The question considered is which biaxial strain in the (10-10) plane brings the volume per atom of Co2PdSi6 (P-3m1) to 13.279 Å³, with a tolerance of 0.020 Å³. It is answered by PET-OMAD-S calculations in UPET. The search is restricted to the computed settings, namely -4.5, -3, -1.5 and 0 %.

Starting at −4.5 %, the value obtained is 13.000 Å³. As stretching a crystal usually gives it more volume, and the value obtained so far was too low, the search continued with −3 %. The result was 13.129 Å³. On a straight line through the last two results, the target lies at approximately −1.3 %. At −1.5 %, the closest available setting, the value is 13.274 Å³. As the result falls within the tolerance, the search is complete.